**Selection of a crystal by minimum direct gap among films that contain gallium**

Target: a minimum direct gap of 4.021 eV, within 0.050 eV. Candidates: 10 films that contain gallium. Method: PBEsol in VASP, one candidate per run. Values of mean nearest-neighbour distance for each candidate, from earlier calculations, are listed below.

| candidate | crystal structure | film | mean nearest-neighbour distance (Å) |
|---|---|---|---|
| AlGaSbAs(11-20) | R3m | 8.3 Å | 2.494 |
| Al2GaInSb2P2(010) | Cm | 10.4 Å | 2.456 |
| AlGa2SbAs2(100) | Imm2 | 8.3 Å | 2.481 |
| GaIn2P3(11-20) | P3m1 | 4.1 Å | 2.389 |
| GaIn2AsP2(010) | Imm2 | 18.4 Å | 2.437 |
| AlGaAsP(010) | Pmc2_1 | 6.8 Å | 2.373 |
| GaIn4As4P(100) | I-4m2 | 8.4 Å | 2.544 |
| Ga4CdSb4S(11-20) | R3m | 6.4 Å | 2.557 |
| AlGaInN3(010) | Cm | 14.7 Å | 1.922 |
| Al5GaO9(0001) | – | 13 Å, Ga at the surface | 1.833 |

The selection uses a trend from earlier results for films that contain gallium: where the mean nearest-neighbour distance is larger, the minimum direct gap is mostly smaller.

The first candidate is GaIn2P3(11-20). Its minimum direct gap comes out as 1.966 eV. Since the value is below the target, AlGaInN3(010) is chosen next for its smaller mean nearest-neighbour distance of 1.922 Å. It yields 1.243 eV. For AlGaInN3(010), the value shifted in the wrong direction. The mean nearest-neighbour distance therefore does not determine the result alone, and further candidates are needed. Since the value is below the target, Al5GaO9(0001) is chosen next for its smaller mean nearest-neighbour distance of 1.833 Å. It yields 4.003 eV. This crystal is the one sought, and the search ends.